We want to find the biaxial strain in the (001) plane at which Mg3As2 (Pn-3m) has a mean nearest-neighbour distance of 2.6905 Å, to within 0.0020 Å, using SCAN calculations in VASP 6.6.1. Calculations are available only at the following settings: 0, +0.8, +1.6 and +2.4 %.

The first run, at 0 %, gives 2.6601 Å. The value so far is too low. Since stretching a crystal usually moves its atoms apart, the next setting to try is +0.8 %, which gives 2.6699 Å. A linear estimate from the last two points puts the target near +2.48 %, so we run at +2.4 %, the closest setting, and obtain 2.6909 Å. This is close enough to 2.6905 Å to end the search, which took three runs in total.

The following table gathers the runs described in this section, arranged in the order in which they were performed.

```
strain (%),mean nearest-neighbour distance (Å)
0,2.6601
0.8,2.6699
2.4,2.6909
```